For ZrTiCN (P4/mmm), the strain along [100] under uniaxial stress is varied until the density comes within 0.008 g/cm³ of 6.210 g/cm³. All runs use PBEsol in VASP. Calculations can be run at -1.5, 0, +1.5 and +3 % and at no other settings.

The search starts at +3 %. The result there is 6.058 g/cm³.

The value so far is too low. It is known that stretching a crystal usually lowers its density. The next setting is therefore 0 %. It gives 6.162 g/cm³.

The next setting comes from a straight line through the last two runs, which gives about -1.4 %. The nearest available choice is -1.5 %. The run there gives 6.215 g/cm³.

The result meets the target within the tolerance. No further runs are needed.